**Finding the biaxial strain in the (001) plane that gives BaSr3O4 (Pm-3m) a chosen strain normal to the plane**

For BaSr3O4 (Pm-3m), the biaxial strain in the (001) plane is varied until the strain normal to the plane reaches 0.59 % within 0.10 %, with each run calculated by HSE06 in the unnamed plane-wave code. At settings other than -2, -1, +1 and +2 %, no runs could be done.

We start at +1 %, which gives -0.63 %. Up to this point the value was too low. It is known that a crystal that is stretched in a plane usually gets thinner across it, so the search moved to -2 % and obtained 1.37 %. From a straight line through the last two runs, the target should be reached near -0.8 %. The run at -1 %, the nearest available setting, gives 0.66 %. This meets the target within the tolerance, which ended the search.